Our aim is a crystal with a maximum atomic spin moment of 2.2 μB, within 0.1 μB, among 12 films that contain cobalt. We calculate candidates one after the other with LDA in SIESTA.

The candidates and their densities of states near the Fermi level, known from earlier calculations, appear in the table.

```
candidate        crystal structure                     film  DOS within 0.2 eV of the Fermi level (states/eV per atom)
Co3Ni2(0001)                     –  10 Å, Ni at the surface                                                      1.220
Co3Se4(001)                   C2/m                    5.3 Å                                                      0.987
FeCoNi(010)                   Imm2                    7.0 Å                                                      1.280
Fe2CoNi2Pt(100)                  –  12 Å, Pt at the surface                                                      1.202
MnCoNi2(110)                  Pmmm                    5.9 Å                                                      1.504
Fe2Co3W(010)                     –   12 Å, W at the surface                                                      1.321
Fe2CoNi2Rh(100)                  –  12 Å, Rh at the surface                                                      1.385
CoCu(11-20)                WC type                    7.4 Å                                                      1.141
CoAg(001)                        –   8 Å, Co at the surface                                                      1.790
HfCo2Ni2W(100)                   –   8 Å, Co at the surface                                                      1.045
CoNiPd2(110)                  Pmmm                    4.3 Å                                                      1.455
Co3Cu2(0001)                     –  10 Å, Cu at the surface                                                      0.868
```

For films that contain cobalt, earlier results show that the maximum atomic spin moment mostly rises with the density of states near the Fermi level, with a higher density of states near the Fermi level giving a larger maximum atomic spin moment. This steers the search. For CoCu(11-20), the first candidate, we get 1.7 μB. Too low. We therefore turn to FeCoNi(010), whose density of states near the Fermi level is higher at 1.280 states/eV per atom, and obtain 2.8 μB. By linear estimate from the last two results, the target lies near a density of states near the Fermi level of 1.204 states/eV per atom. The closest remaining candidate, Fe2CoNi2Pt(100) at 1.202 states/eV per atom, gives 2.2 μB. With this result the crystal matches 2.2 μB, and the search stops after three runs.